We want the biaxial strain in the (001) plane at which the mean nearest-neighbour distance of Ni4SiGe3 (Pm) reaches 2.3561 Å, within 0.0010 Å. PBE calculations in the unnamed code answer this. Only a fixed set of settings is available: 0, +1, +2 and +3 %.

Run one uses +2 % and yields 2.3498 Å. Our current result is too low. Because stretching a crystal usually moves its atoms apart, we choose +3 % next. That run gives 2.3564 Å. Target met: +3 % yields 2.3564 Å. This takes two runs.